We looked for the pressure at which KHf2BiO6 (Pmm2) has a change in volume per atom of -3.0 %, to within 0.2 %, using PBEsol in GPAW. The possible settings were 2.5, 5, 7.5 and 10 GPa, and runs were restricted to these.

Starting at 2.5 GPa, we obtained -1.6 %.

After the first run at the end of the range gave too high a value, the only settings left were on one side of it. We ran 7.5 GPa next. The result was -4.5 %.

Following a straight line through the last two points, the target should be reached near 4.9 GPa. We used 5 GPa, the nearest available setting, and obtained -3.1 %.

That result met the target of -3.0 %, and no further runs were made.